## Selection among crystals of three elements by effective electron mass

This section describes a search among 10 crystals of three elements for one whose effective electron mass equals 0.21 mₑ, within 0.02 mₑ. Each candidate is calculated individually with r2SCAN+rVV10 in the unnamed code. The atomic positions and cell parameters were fixed at the result of a preceding relaxation with r2SCAN. The table below lists the previously calculated band gap for each of the candidates.

```
candidate  structure  band gap (eV)
MnCd3S4         Pmm2            1.5
MnCd3Se4        Pmm2            1.2
AlGa4Sb5         R3m            0.5
AlGa4P5          R3m            1.8
AlGa4As5         R3m            1.1
Si3Sn9O16       C222            1.5
MnNiF6           R-3            1.9
MnCd3Te4        Pmm2            1.4
AlGa4N5          R3m            2.5
MgZnSe2         R-3m            0.9
```

Among crystals of three elements, a larger band gap has mostly been found together with a larger effective electron mass in earlier results, and the search is directed accordingly.

AlGa4As5 is taken as the first candidate. The calculated effective electron mass is 0.06 mₑ. Since the result falls short of the target, the next candidate should have a larger band gap. MnCd3Te4, at 1.4 eV, is selected and yields 0.14 mₑ. On a linear estimate from the last two results, the target corresponds to a band gap of about 1.7 eV. The candidate nearest to this is AlGa4P5, at 1.8 eV, and the calculation gives 0.35 mₑ. This is too high, so a crystal with a smaller band gap is chosen next: MnCd3S4, with a band gap of 1.5 eV. It gives 0.20 mₑ. The value agrees with the target of 0.21 mₑ within the tolerance, so this crystal is the one being looked for.